The question was which biaxial strain in the (0001) plane brings the mean nearest-neighbour distance of AlInAsP (P3m1) to 2.4263 Å, give or take 0.0020 Å. I answered it with PET-MAD-S 1.6 runs in UPET. We can only run it at -1.2, 0, +1.2 and +2.4 %.

At 0 %, the result was 2.4384 Å.

So far the value is too high. Since stretching a crystal usually moves its atoms apart, the next setting should be -1.2 %. It gives 2.4274 Å. This lies within the tolerance of the target. The search took two runs.